Crystals with the wurtzite structure screened by static permittivity

The aim was to find which of 10 crystals with the wurtzite structure had a static permittivity of 7.2, within 0.1. The static permittivity was calculated for one candidate at a time with PBEsol in Quantum ESPRESSO.

Earlier calculations had already given the band gap for every candidate, as shown in the following table.

```
candidate  band gap (eV)
LiF                7.591
LiI                4.313
MgS                3.309
LiBr               4.827
BN                 4.950
BeS                3.441
BAs                1.012
BeO                7.523
MgO                3.383
BeSe               3.081
```

In earlier results for crystals with the wurtzite structure, those with a larger band gap mostly had a lower static permittivity, and this trend guided the search.

The first calculation, for BeSe, gave a static permittivity of 7.7. To bring the value down, a larger band gap was needed. BeS, with a band gap of 3.441 eV, came next and gave 7.2. The value was within the tolerance, so this crystal was taken as the result of the search.